Among 12 crystals that contain oxygen, a crystal with a band gap of 6.12 eV, within 0.30 eV, is sought. Calculations with r2SCAN+D3(BJ) in VASP are carried out for one candidate after another. Prior to these calculations, all structures were relaxed with PBE.

The following table gives the known mean atomic mass of each candidate.

```
candidate          structure  mean atomic mass (u)
SrDyPbSbO6             F-43m                 67.51
SiO2                  P3_121                 20.03
In2CdSnO6              P-6m2                 55.68
BaPbO3      cubic perovskite                 78.51
InCuO2                  R-3m                 52.59
GeSnO4                    P2                 42.56
SiO2                  P3_221                 20.03
Lu4Te3O3                  Cm                113.07
Si2GeO6                   C2                 24.98
CuO2                   Fd-3m                 31.85
Ba2I2O                  Cmmm                108.89
Ca2SiCO6                 R32                 21.62
```

Earlier results for crystals that contain oxygen show that those with a higher mean atomic mass mostly have a smaller band gap. This was used to guide the choice of candidates.

First, Si2GeO6 is calculated, giving a band gap of 5.07 eV. With the result too low, SiO2 (P3_121) is taken next, as its mean atomic mass of 20.03 u is lower. It gives 6.31 eV. The target of 6.12 eV is matched within the tolerance by this crystal, and the search was closed after two runs.